The aim was to find the pressure for which the lattice parameter c of LiTi3O4 (Cmmm) equals 2.869 Å to within 0.004 Å. To this end, r2SCAN calculations were run with the unnamed code. Only the settings 0, 5, 10, 15 and 20 GPa can be used for the runs.

The search was started at 0 GPa. The result was 2.955 Å. So far the result is too high. It is known that pressure usually shortens the lattice parameters. Accordingly, 10 GPa is chosen as the next setting, and 2.905 Å is obtained.

A linear estimate from the two most recent runs gives about 17.2 GPa. Since 15 GPa is the nearest available setting, it was used. The result was 2.882 Å. Drawing a straight line through the last two points yields about 17.8 GPa for the target. The next run was therefore performed at 20 GPa, giving 2.861 Å. No setting reaches the target within the tolerance. The target of 2.869 Å lies between the results for the neighbouring settings 15 GPa and 20 GPa, but neither result is close enough. The closest is obtained with 20 GPa, at 2.861 Å. A straight line between the two results reaches the target at about 18.1 GPa.